**Dependence of the lattice parameter c of ZnAl2SiO6 (P-3m1) on the pressure and choice of a working point**

The aim of this experiment is to find the pressure at which ZnAl2SiO6 (P-3m1) has a lattice parameter c of 13.9332 Å, with a tolerance of 0.0500 Å. The runs use PBE+D3(BJ) in VASP 6.6.1. Within this protocol, a run can be made at each of 0, 1.5, 3 and 4.5 GPa, and at no setting outside this list.

A first calculation at 0 GPa returns 14.0208 Å.

Because pressure usually shortens the lattice parameters, a result that is too high tells us which side to search next. The protocol takes 3 GPa and obtains 13.6026 Å.

Between 0 GPa and 3 GPa the value crosses the target. Trying 1.5 GPa, a setting in that interval, gives 13.7780 Å.

The target of 13.9332 Å is bracketed by the neighbouring settings 0 GPa and 1.5 GPa, but it is reached by neither of them within the tolerance. The smaller deviation belongs to 0 GPa, with 14.0208 Å. Drawing a straight line between the two results, the target would lie at about 0.5 GPa.